This record addresses the following question: which of 15 films that contain silver has a work function of 4.76 eV, within 0.03 eV? The work function is calculated for one candidate at a time with PBEsol in VASP 6.6.1. Earlier calculations give the following values of mean nearest-neighbour distance for the candidates.

| candidate | crystal structure | film | mean nearest-neighbour distance (Å) |
|---|---|---|---|
| Mg2AgSn2(001) | I4_1/amd | 15.7 Å | 2.800 |
| Al2NiAgRu(110) | I4mm | 8.4 Å | 2.478 |
| LiCo2AgO4(010) | C2/m | 7.1 Å | 1.908 |
| AgSe(110) | zinc blende | 8.3 Å | 2.476 |
| Lu2ScAg3(110) | – | 7 Å, Lu at the surface | 2.879 |
| NiAg(10-10) | R-3m | 6.2 Å | 2.493 |
| AlAgAu(11-20) | R3m | 7.4 Å | 2.587 |
| LaAgSb2(100) | P4/nmm | 4.4 Å | 2.900 |
| CoCu3Ag(010) | Imm2 | 5.4 Å | 2.500 |
| Ag3Sn(100) | Pmmn | 7.1 Å | 2.910 |
| AlAg(11-20) | R-3m | 4.4 Å | 2.764 |
| Al4Ag3(11-20) | R3m | 4.4 Å | 2.594 |
| Ag6AuSb(111) | – | 9 Å, Sb at the surface | 2.855 |
| Ag3Pd(11-20) | P-6m2 | 7.0 Å | 2.729 |
| Co2Ag(110) | I4/mmm | 5.7 Å | 2.409 |

Among films that contain silver, a larger mean nearest-neighbour distance has mostly gone with a smaller work function in earlier results, and the search uses this as a guide.

The first calculation, for Ag3Pd(11-20), yields 4.46 eV.

Since the result is below target, AlAgAu(11-20) is chosen for its smaller mean nearest-neighbour distance of 2.587 Å. It gives 4.53 eV.

Too low, so the search moves to a smaller mean nearest-neighbour distance. AgSe(110), with 2.476 Å, gives 5.68 eV.

The value is above the target. Next comes a crystal with a larger mean nearest-neighbour distance: CoCu3Ag(010), at 2.500 Å. Its result is 4.62 eV.

This result is too low. A crystal with a smaller mean nearest-neighbour distance is therefore next. This is Al2NiAgRu(110), with a mean nearest-neighbour distance of 2.478 Å. It gives 4.77 eV.

This value lies within the tolerance, which identifies the crystal sought. The search stops after five runs.